The aim is to find the biaxial strain in its plane that gives MoSe2 (single layer) a mean nearest-neighbour distance of 2.549 Å, within 0.004 Å. This is worked out with a series of calculations using Stillinger-Weber in LAMMPS 22 Jul 2025. Results can be obtained for -3, -1.5, 0, +1.5 and +3 % and nothing in between.

A first calculation at +3 % yields 2.569 Å. The value so far is too high. Since stretching a crystal usually moves its atoms apart, the next setting to try is +1.5 %, which gives 2.549 Å. That is close enough, and the search ends.